This search looks for the pressure at which YNiSb (half-Heusler) has a maximum zone-centre phonon frequency without LO shift of 211.39 cm⁻¹, within 0.70 cm⁻¹. Each run uses PBEsol in VASP 6.6.1. Runs are available only at 0, 1, 2 and 3 GPa.

The first setting is 2 GPa. It gives 209.39 cm⁻¹. The value falls short of the target. With only one run the direction is unclear. At 1 GPa, the second run gives 205.93 cm⁻¹. A straight line through the last two results meets the target near 2.6 GPa. The run at 3 GPa gives 212.78 cm⁻¹. No setting meets the target of 211.39 cm⁻¹. The two neighbouring settings 2 GPa and 3 GPa give results on either side of it. Both miss the tolerance. The best available setting is 3 GPa, which gives 212.78 cm⁻¹. Linear interpolation puts the target near 2.6 GPa.